The question is which of 11 crystals of the Cu3Au type has a formation energy of -0.176 eV/atom, within 0.040 eV/atom. The formation energy is calculated with RPA@r2SCAN in VASP, one candidate at a time. The crystal structures had been relaxed with r2SCAN before these calculations.

The mean atomic mass is already known for every candidate, as listed below.

```
candidate	mean atomic mass (u)
Mn3Fe	55.2
Pd3Ru	105.1
VIr3	156.9
VRu3	88.5
TaRu3	121.0
TaRh3	122.4
Ni3Ru	69.3
Pt3Ru	171.6
TaIr3	189.4
HfPd3	124.4
TiPd3	91.8
```

To pick the next candidate, it helps that earlier results for crystals of the Cu3Au type show the formation energy mostly falling as the mean atomic mass rises: a higher mean atomic mass tends to mean a lower formation energy. I began with Ni3Ru and got a formation energy of 0.190 eV/atom. To bring the value down, Pd3Ru is next, as its mean atomic mass is higher (105.1 u). The result is 0.183 eV/atom. With the last result too high, VIr3 follows (mean atomic mass 156.9 u, which is higher), and it gives -0.531 eV/atom. A straight line through the last two results puts the target at a mean atomic mass of about 131.1 u. Of those left, HfPd3 comes nearest (124.4 u), and it gives -0.906 eV/atom. Against expectation, HfPd3 lands further from the target, which shows that mean atomic mass isn't the only factor. To bring the value up, TaRu3 is next, as its mean atomic mass is lower (121.0 u). The result is -0.199 eV/atom. It falls within the tolerance, so the crystal has been found.